We want a crystal with an effective electron mass of 0.20 mₑ, give or take 0.02 mₑ, from a set of 15 crystals of space group P4mm. Each candidate gets its own PBEsol calculation in GPAW.

We have the band gap for all candidates from earlier calculations. They are listed here.

```
candidate,band gap (eV)
Ba3HfTi2O9,1.8
Ta3SbO10,1.4
Na2Zn2CS,0.9
Cs2Mg2SbP,0.9
Cs2Sn2Br3Cl3,0.7
KNbO3,1.6
BaSrTi2O6,1.8
Cs2LiInCl4,2.9
ZrSnO3,1.2
BaHfS3,0.5
Y2ScInN4,0.3
CaZr2PbO6,2.8
Cs2LiAgCl4,2.5
CaSn2PbO6,1.4
Sr2ZrHfO6,3.4
```

Earlier results for crystals of space group P4mm show that those with a larger band gap mostly have a larger effective electron mass. We use this to choose the next candidate.

First up is Sr2ZrHfO6, with an effective electron mass of 0.57 mₑ.

The result is too high. We move to KNbO3, whose band gap is smaller at 1.6 eV, and get 0.39 mₑ.

That is too high, so next is a crystal with a smaller band gap. This is Cs2Sn2Br3Cl3, at 0.7 eV, and it gives 0.41 mₑ.

Against the rule of thumb, Cs2Sn2Br3Cl3 ends up further from the target. The band gap is not the only thing that matters here. Since the result is too high, we turn to Y2ScInN4, which has a smaller band gap (0.3 eV). It gives 0.21 mₑ.

Found it after four runs. The search ends.